How the share of Ti replaced by Zr can be chosen to give HfTi3NbN5 (Imm2) a required Young's modulus

Our question concerns HfTi3NbN5 (Imm2): for which share of Ti replaced by Zr is its Young's modulus equal to 288 GPa, within a tolerance of 2 GPa? We answer it by calculation, using MACE with MACE-MPA-0. In the present case, a calculation can be run at 0, 33.3, 66.7 and 100 % only.

We begin at 66.7 % and obtain 294 GPa.

Because the value is too high and one run gives no sense of direction, we make a second run, at 33.3 %. This gives 311 GPa.

That step moved away from the target. The next run is therefore on the other side, at 100 %, and gives 288 GPa.

This lies within the tolerance, and we stop the search at this point.